Target: an ionisation energy of 7.07 eV for ThSiO4 (I4_1/amd), within 0.01 eV. Calculations with r2SCAN+D3(BJ)-ATM in the unnamed code search over thickness of a film with (110) faces. Available settings for runs: 5, 7.6, 10.1 and 12.6 Å, and none in between.

Starting at 12.6 Å gives 7.29 eV. The first run used the extreme setting and gave a value that is too high, so only settings on one side remain. The next is 7.6 Å, which gives 7.23 eV. Right direction, too short a step. The next run, at 5 Å, gives 7.07 eV. That is close enough to 7.07 eV, within tolerance, so no further run is made.